This report covers a search for the pressure that gives GeO2 (rutile) a density of 6.24 g/cm³ within 0.02 g/cm³, based on PBE calculations in ABINIT 10.8.3. No settings other than 0, 4, 8 and 12 GPa can be run.

The first run, at 4 GPa, gives 6.03 g/cm³. Status: the value is too low. It is known that pressure raises the density. Setting 8 GPa lies on the side this indicates, and its result is 6.14 g/cm³. A straight line through the two latest points meets the target near 11.6 GPa, so 12 GPa is chosen. Result: 6.24 g/cm³. That meets the target of 6.24 g/cm³ within the set tolerance, so no further runs are needed.